### Finding the pressure that gives Al4In2Sb3N3 (P3m1) a set mean nearest-neighbour distance

Which pressure gives Al4In2Sb3N3 (P3m1) a mean nearest-neighbour distance of 2.258 Å, within 0.003 Å? Each run is an r2SCAN+rVV10 calculation in the unnamed code. Runs are limited to 0, 2, 4 and 6 GPa.

Run 1 at 6 GPa yields 2.227 Å.

The value so far is too low. Since pressure usually brings the atoms closer together, the next setting is 4 GPa, which gives 2.242 Å.

A straight line through the last two runs reaches the target at about 1.9 GPa. Nearest available setting: 2 GPa, giving 2.258 Å.

That is near enough to 2.258 Å, so the search ends after three runs.